The shear strain between [001] and [110] at which the mean nearest-neighbour distance of Co3Cu3Pt2 (P4mm) equals 2.5268 Å, to within 0.0020 Å, is found by calculations in MACE with MACE-MPA-0. Admissible settings: 0, +1.8, +3.6 and +5.4 %. No intermediate values can be computed.

First run: +5.4 %, result 2.5147 Å. The first run, made at the end of the available range, gave too low a value. This leaves the settings on one side only. Of these, +3.6 % is next, and it yields 2.5281 Å. The deviation from the target 2.5268 Å is within the tolerance. The search ends here.